This search determines the pressure that gives BaTiO3 (cubic perovskite) a volume per atom of 12.64 Å³ within 0.02 Å³. Each run is a PBE calculation in SIESTA 5.4.2. Only the following settings can be computed: 0, 2, 4 and 6 GPa.

Starting at 4 GPa, the result is 12.78 Å³.

The last result is too high. Given that pressure lowers the volume per atom, the search moves to 6 GPa. This setting yields 12.64 Å³.

This is within the tolerance, and the search ends here.